We searched for the strain along [1-100] under uniaxial stress at which GaN (wurtzite) had a transverse strain of −0.323 %, allowing a deviation of 0.070 %. All runs used SOGGA11 in VASP. We could only run calculations at -2.4, -1.2, +1.2 and +2.4 %, so we limited the search to these settings.

We started at −1.2 % and got 0.331 %. We were too high at this stage. Since a crystal that is stretched in one direction usually shrinks across it, we moved to +2.4 %, on the side that should correct this. That run gave −0.635 %.

A linear estimate from the last two runs put the target near +1.2 %. We used +1.2 %, the closest setting we could take, and obtained −0.321 %. This met the target of −0.323 % within the tolerance, so we stopped.